This section identifies which of 10 crystals that contain palladium reaches a density of 6.5 g/cm³ to within 0.2 g/cm³. Each candidate is calculated in turn with PBE in VASP 6.6.1. The table below gives the known mean atomic mass for every candidate.

```
candidate    structure  mean atomic mass (u)
Pd2Pt4Ge3         Amm2                 134.6
PdBi         CsCl type                 157.7
Hf2CoPd3Si4       C222                  84.8
PdPt5SiGe2          Pm                 139.5
Pd4C             Pm-3m                  87.5
Pd3BiSbSe2        C2/m                 115.4
PdPtGe2         P2_1/c                 111.7
CoPd              C2/m                  82.7
Ba4PdO6           R-3c                  68.3
ZrHfPdP         P2_1/m                 101.8
```

Earlier results for crystals that contain palladium show that those with a higher mean atomic mass mostly have a higher density. This guides the choice of candidates.

The calculation begins with ZrHfPdP and yields 9.4 g/cm³. This is above the target, so a crystal with a lower mean atomic mass is next: Ba4PdO6, with 68.3 u. It gives 6.4 g/cm³. This crystal is therefore the one sought, found after two runs.